Finding a chosen band gap among crystals of space group P-4m2

Target: a band gap of 2.2 eV, within 0.1 eV, for one of 11 crystals of space group P-4m2. Calculations are done one at a time with r2SCAN+rVV10 in VASP. Relaxation of the structures was done separately, with PBE, before the runs listed here. The mean atomic mass, already known, is listed for each candidate:

| candidate | mean atomic mass (u) |
|---|---|
| ScGaN2 | 35.7 |
| Ge3Sn | 84.1 |
| SiGe3 | 61.5 |
| RbVCuN2 | 45.6 |
| Hf2TiGeO8 | 50.5 |
| LiMg2In2Ir3 | 107.7 |
| Hf2TiNbO8 | 52.1 |
| HgZnTe2 | 130.3 |
| AlInP2 | 50.9 |
| In2SbN | 91.4 |
| YGaN2 | 46.7 |

Earlier results for crystals of space group P-4m2 show that those with a higher mean atomic mass mostly have a smaller band gap. This guides the choice.

The first calculation, for In2SbN, gives 0.0 eV.

To bring the value up, ScGaN2 is chosen (mean atomic mass 35.7 u, lower). Result: 2.2 eV.

Match found. The search ends with this crystal.